Aim: find among 10 crystals of space group Fd-3m one whose Debye temperature is 358.80 K, within 10.00 K. Candidates are run one by one with PBE in the unnamed code.

The mean atomic mass is available for all the candidates, as follows.

| candidate | mean atomic mass (u) |
|---|---|
| SnS2 | 60.94 |
| ScInN2 | 46.95 |
| AgSbO3 | 55.53 |
| TiO2 | 26.62 |
| In3O4 | 58.35 |
| Rh | 102.91 |
| AgPO3 | 37.37 |
| Zr3N4 | 47.10 |
| Ge3N4 | 39.13 |
| TaAgO3 | 67.36 |

For crystals of space group Fd-3m, earlier data show a lower Debye temperature mostly accompanying a higher mean atomic mass. That trend informs which candidate comes next.

1. The first candidate is AgSbO3, and its Debye temperature comes out as 420.71 K.
2. Above target, hence a candidate with a higher mean atomic mass: TaAgO3, with 67.36 u, giving 377.89 K.
3. Too high. Moving to a higher mean atomic mass, we try Rh (102.91 u), which gives 353.66 K.

This crystal meets the target of 358.80 K, so no further candidates need checking.